# Nb (bcc): the biaxial strain in the plane normal to [111] required for a given energy above the undeformed crystal

The question was at which biaxial strain in the plane normal to [111] the energy above the undeformed crystal of Nb (bcc) reaches 4.1 meV/atom, within 0.3 meV/atom. It was answered by calculations with r2SCAN in the unnamed code. No runs can be made at settings other than -2.5, -2.08, -1.67, -1.25, -0.83 and -0.42 %.

A first run was made at -1.67 % and gave 2.5 meV/atom. So far the value is too low. The next setting, -2.08 %, was picked on the side indicated by the fact that the energy rises as the crystal is deformed further, and it gave 3.9 meV/atom. With this result the target of 4.1 meV/atom is reached within the tolerance, and the search was ended after two runs.